# The density of crystals that contain boron and a search for a target value

This search covers 12 crystals that contain boron. The target density is 4.80 g/cm³, with a tolerance of 0.10 g/cm³. One candidate at a time is calculated with LDA, using CP2K. Before the search, the mean atomic mass is known for all candidates. Here are the values.

| candidate | structure | mean atomic mass (u) |
|---|---|---|
| GaBN2 | R3m | 27.14 |
| Al2BP3 | P3m1 | 26.28 |
| BSb | zinc blende | 66.28 |
| Ga2BSb2As | Imm2 | 78.12 |
| AlInBSb3 | Cm | 86.32 |
| AlBSbAs | P3m1 | 58.62 |
| B4Sb3As | P-43m | 60.43 |
| BSbO4 | I-4 | 32.76 |
| AlGaBAs3 | Cm | 55.38 |
| MgZrB2O6 | R-3 | 23.31 |
| NiBBiN | P4/nmm | 73.12 |
| Sc2AlB3N6 | P3m1 | 19.45 |

For crystals that contain boron, earlier results link mean atomic mass and density. When the mean atomic mass is higher, the density is mostly higher as well. This guides the search.

First, AlInBSb3 is calculated. Its density is 5.55 g/cm³. This is above the target. A lower mean atomic mass should help. Ga2BSb2As has a mean atomic mass of 78.12 u, and its result is 5.84 g/cm³. With Ga2BSb2As, the value moved the wrong way. The rule of thumb does not hold here. The mean atomic mass alone does not decide the result. We continue. Since the result is too high, the next candidate has a lower mean atomic mass. It is BSb, whose mean atomic mass is 66.28 u. The calculation gives 6.31 g/cm³. The result for BSb moved away from the target. This goes against the rule of thumb. So the mean atomic mass is not all that counts. The search goes on. Since the result is too high, the next candidate has a lower mean atomic mass. It is AlGaBAs3, whose mean atomic mass is 55.38 u. The calculation gives 4.68 g/cm³. A linear estimate suggests a mean atomic mass of about 56.18 u. No remaining candidate is closer to this than AlBSbAs, at 58.62 u. The calculation gives 4.85 g/cm³. This is within the tolerance of the target. This crystal is the one we were looking for.